Calculations with LDA, performed in Quantum ESPRESSO, are used to find the biaxial strain in the (0001) plane that brings the density of NbAlN2 (P-3m1) to 6.41 g/cm³ within 0.03 g/cm³. Runs can be carried out at -2.4, -1.2, 0, +1.2 and +2.4 % and at no other settings.

Starting at 0 %, the calculation yields 6.55 g/cm³.

The last value was found to be too high. This points to the side of +1.2 %, because stretching a crystal usually lowers its density, and a value of 6.42 g/cm³ was obtained with that setting. This result meets the target within the tolerance. The search was accordingly concluded, two runs having been made in all.